At what share of C replaced by P does VSiC2 (P3m1) have a lattice parameter c of 5.50 Å, within 0.03 Å? This is determined by calculation, using PBE in VASP. Calculations can only be run at the following settings: 0, 5.56, 12.5 and 25 %.

The first run, at 25 %, gives 5.78 Å. Because the first setting was at the edge of the range and its value was too high, the remaining settings all lie in one direction. 12.5 % follows and returns 5.48 Å. This meets the target of 5.50 Å within tolerance. The search is complete after two runs. An interpolation between the results places an exact 5.50 Å at about 13.33 %.